# Finding a target lattice parameter a among crystals of space group Fm-3m that contain oxygen

Starting from 10 crystals of space group Fm-3m that contain oxygen, candidates were calculated one by one with r2SCAN in VASP to find one with a lattice parameter a of 7.3624 Å, within 0.0300 Å. The following table lists the mean atomic mass of each candidate, which was known before any calculation.

| candidate | mean atomic mass (u) |
|---|---|
| KLaSn2O6 | 51.1 |
| La2CrNiO6 | 48.5 |
| Ca2ZrHfO6 | 44.6 |
| Ba2ScRuO6 | 51.7 |
| MgV2O6 | 24.7 |
| Ca2NbAlO6 | 29.6 |
| Sr2ZrHfO6 | 54.1 |
| Na2NbVO6 | 28.6 |
| V2CdO6 | 34.5 |
| Ba2ZrHfO6 | 64.0 |

The choice of the next candidate was guided by earlier results for crystals of space group Fm-3m that contain oxygen: in these, a higher mean atomic mass was mostly found together with a larger lattice parameter a. The first calculation, for Na2NbVO6, gave a lattice parameter a of 7.6601 Å. The result was above the target, and the next candidate was chosen with a lower mean atomic mass. This was MgV2O6 (24.7 u), which gave 7.3481 Å. The search ended here, since this crystal was the one being looked for.